### Search for the biaxial strain in the (001) plane that sets the volume per atom of Fe4Ni3Pt (C2/m)

Using PET-OMat-S in UPET 0.3.1, runs at several settings of the biaxial strain in the (001) plane are made until the volume per atom of Fe4Ni3Pt (C2/m) lies within 0.030 Å³ of 11.953 Å³. The available settings are limited to -1, 0, +1 and +2 %.

A first calculation at +2 % gives 12.292 Å³. So far the value is too high. The next setting, +1 %, is chosen on the side indicated by the fact that stretching a crystal usually gives it more volume, and it gives 12.118 Å³.

From a linear estimate through the last two points, the target lies at about +0.1 %. The run at the nearest available setting, 0 %, gives 11.940 Å³. This meets the target of 11.953 Å³ within the tolerance, and no further runs are needed.